### Search over biaxial strain in the (100) plane for a chosen band gap of Ca4HfN4 (P-1)

A band gap of 1.40 eV, within 0.01 eV, is targeted for Ca4HfN4 (P-1) by varying the biaxial strain in the (100) plane. All runs were made in VASP 6.6.1 with RPBE. Geometries were taken from a previous relaxation with r2SCAN. Runs can only be performed at the following settings: -2, -1, 0, +1 and +2 %.

At 0 %, a value of 1.33 eV is obtained.

This is too low, and from one run the direction to go is not known, so a second run is made at -2 %. It gives 1.40 eV. That lies within the tolerance, and no further runs were needed.